The task: find the biaxial strain in the (001) plane at which TaNb2B2 (P4/mbm) has a volume per atom of 12.707 Å³, within 0.040 Å³. We use PET-OMAD-S in UPET for each run. The calculations can be done at 0, +1.5, +3 and +4.5 %. No other settings are available.

The first try is at 0 %, and it gives 12.464 Å³. The last value was too low. Since stretching a crystal usually gives it more volume, the right move is toward +1.5 %. The result there is 12.712 Å³. That falls within the tolerance. We are done after two runs. To hit exactly 12.707 Å³, interpolation between the runs suggests about +1.47 %.